For ZrTi3Si4 (Pm), the volume per atom should reach 15.258 Å³, within 0.030 Å³. The biaxial strain in the (001) plane needed is found with PBEsol in VASP. The choice is limited to 0, +1.2, +2.4 and +3.6 %, since runs are possible only there.

A first run at +1.2 % yields 15.471 Å³.

The value so far is too high. Since stretching a crystal usually gives it more volume, the next setting is 0 %, which gives 15.260 Å³. The search therefore ends, since the result is within the tolerance.